**Dependence of the volume per atom of Ba2ZnBi2 (Ibam) on the share of Bi replaced by Sb and search for a target value**

The question addressed here is which share of Bi replaced by Sb yields a volume per atom of 39.057 Å³ for Ba2ZnBi2 (Ibam), within 0.100 Å³. It is answered by PBE calculations in CP2K. Only the settings 0, 25, 50, 75 and 100 % could be sampled in the runs.

A first run at 75 % gives 37.887 Å³. A second run is required because the first value lies below the target and a single point does not indicate the direction. At 100 %, 37.289 Å³ is obtained.

A linear estimate from the last two runs places the target at about 26 %. The calculation is therefore performed at 25 %, the closest available setting, and yields 39.080 Å³. This is within the tolerance of the target, 39.057 Å³, and the search was ended after three runs.